We asked at which pressure the Debye temperature of BeO (wurtzite) reaches 1198 K, to within 3 K, and answered this with PET-OMAD-S calculations in UPET. Only the settings 0, 3, 6 and 12 GPa are accessible in these calculations.

The first run, at 0 GPa, gives 1193 K.

Because the first run was made at an extreme setting and its value came out too low, the search can move in one direction only. With 3 GPa, the result is 1207 K. No available setting meets the tolerance. The results for 0 GPa and 3 GPa, which are neighbours, bracket the target of 1198 K, and of the two, 0 GPa comes closest with 1193 K. Linear interpolation puts the target at about 1.1 GPa.